Task: find the pressure at which the density of ZnAu (CsCl type) reached 14.01 g/cm³, within 0.09 g/cm³. Calculations were run with r2SCAN in GPAW. Runs were possible only at 0, 5, 10 and 15 GPa.

First run at 15 GPa: 15.10 g/cm³. The value so far was too high. Since pressure raises the density, the next run used 5 GPa, on the side this pointed to, and gave 14.31 g/cm³. Fitting a straight line to the last two runs gave about 1.2 GPa. The closest setting on hand, 0 GPa, was run next and gave 13.84 g/cm³. The search stopped without success. Runs at the neighbouring settings 0 GPa and 5 GPa fell on either side of the target, 14.01 g/cm³, both outside the tolerance. 0 GPa was the closer, with 13.84 g/cm³. By linear interpolation the target corresponded to about 1.8 GPa.